The aim is to find, among 15 crystals of space group R3m that contain sulfur, one whose mean nearest-neighbour distance equals 2.891 Å within 0.020 Å. Candidates are calculated one at a time with r2SCAN+rVV10, using VASP 6.6.1. The candidates and their known mean atomic mass are as follows.

```
candidate  mean atomic mass (u)
Bi2Te2S                     141
As2Te2S                      87
GeS                          52
ScGe2BiS5                    62
SnPb4TeS4                   120
GeSb2S4                      63
Ga2SeS                       63
In2SeS                       85
Mo4TeS7                      61
HgPbS2                      118
TaS2                         82
Mg3CdSeS3                    45
W4TeS7                       91
BiSbTe2S                    124
GeSb2Te3S                   104
```

For crystals of space group R3m that contain sulfur, earlier results indicate that the mean nearest-neighbour distance is mostly larger where the mean atomic mass is higher. This trend guides the search.

As the first candidate, ScGe2BiS5 has a mean nearest-neighbour distance of 2.557 Å. Since the result falls short of the target, the next candidate has a higher mean atomic mass. This is GeSb2Te3S (104 u), which gives 2.898 Å. With a result matching 2.891 Å, this crystal is the one sought, identified after two runs.